Task: find the strain along [010] under uniaxial stress that gives AlIn3Bi2Sb2 (Fmm2) a uniaxial stress of -0.24 GPa, within 0.05 GPa. The answer comes from PBE calculations done in VASP. The search is limited to the settings -2, -1, +1 and +2 %, since runs are possible there and nowhere else.

Starting at +1 %, the calculation gives 0.27 GPa. The current result is too high, and more stretching needs more tensile stress. The search therefore continues with -2 %, which gives -0.54 GPa.

A straight line through the last two runs reaches the target at about -0.9 %. The nearest available setting is -1 %, which gives -0.27 GPa. That meets the target within the tolerance, so the search finishes with three runs.